Using vdW-DF-C09 in SIESTA, we calculate the formation energy of 9 crystals that contain zinc one by one until a value of -1.2723 eV/atom, within 0.0800 eV/atom, turns up. For each candidate, the volume per atom from earlier calculations is listed here.

```
candidate      structure  volume per atom (Å³)
Li2ZnGeTe2Se2         P1                  26.6
MgZn2O3               Cm                  11.9
ZnO             wurtzite                  11.8
Zn3Ag5              Amm2                  15.5
MgZnO2              P3m1                  12.0
MgZn2SeS2           P3m1                  22.0
ZnSnO2              P3m1                  15.0
Zn3SbAs            Pm-3m                  22.0
MgZn5O6             P3m1                  11.9
```

Earlier results for crystals that contain zinc point to a trend. A larger volume per atom mostly comes with a higher formation energy, so we pick candidates accordingly.

The first candidate is Zn3Ag5, with a formation energy of -0.0723 eV/atom.

The value is above the target. A smaller volume per atom is therefore sought, and ZnO (11.8 Å³) is calculated next, giving -1.6506 eV/atom.

A straight line through the last two results puts the target at a volume per atom of about 12.7 Å³. Of the remaining candidates, MgZnO2 comes closest, with 12.0 Å³, and gives -2.2124 eV/atom.

This step, to MgZnO2, went against the expected trend and away from the target. So the volume per atom is only part of the picture, and the search continues. Because the result is too low, ZnSnO2 is calculated next. Its volume per atom of 15.0 Å³ is larger, and it yields -1.2723 eV/atom.

That matches the target within the tolerance. This crystal is the one we were looking for.